Screening germanium-doped crystals by substitution energy

Which of 9 germanium-doped crystals has a substitution energy of 0.54 eV, to within 0.07 eV? We calculate the substitution energy one candidate at a time with PBEsol in GPAW. The distance to the site's neighbours of each candidate is known from previous calculations and is given in the table.

| candidate | crystal structure | defect | mean distance to neighbours (Å) |
|---|---|---|---|
| MnGa4 | Im-3m | Ge-doped, cell of 30 atoms | 2.3574 |
| TaGa3 | I4/mmm | Ge-doped, cell of 36 atoms | 2.8178 |
| ZrCuSiAs | P4/nmm | Ge-doped, cell of 32 atoms | 2.6075 |
| Li3BS3 | Pnma | Ge-doped, cell of 28 atoms | 2.2423 |
| AlBN2 | P-4m2 | Ge-doped, −1% biaxial strain in the (001) plane, cell of 32 atoms | 1.8538 |
| BAs | – | Ge-doped, sheet, cell of 32 atoms | 1.9764 |
| KGa3 | F222 | Ge-doped, cell of 24 atoms | 2.7128 |
| AlInP2 | R3m | Ge-doped, cell of 28 atoms | 2.4946 |
| Al4As3P | Pmm2 | Ge-doped, −2.4% biaxial strain in the (001) plane, cell of 32 atoms | 2.4290 |

In earlier results for germanium-doped crystals, a larger distance to the site's neighbours usually came with a lower substitution energy. The search makes use of this.

1. We start with Ge-doped Al4As3P, which gives 2.20 eV.
2. Too high, so we pick a larger distance to the site's neighbours. For Ge-doped KGa3, with 2.7128 Å, we get 0.57 eV.

This is the crystal we were after, which ends the search after two runs.